The target is an elastic constant C13 of 68 GPa ± 2 GPa for ZnS (wurtzite). The required pressure is found from PBEsol runs in VASP 6.6.1. Calculations are available only at 0, 2.5, 5 and 7.5 GPa.

We begin at 0 GPa and obtain 47 GPa. An end setting was tried first, and its result fell below the target. Settings on one side are left, so 5 GPa is run next, yielding 68 GPa. This is within tolerance, and the search ends.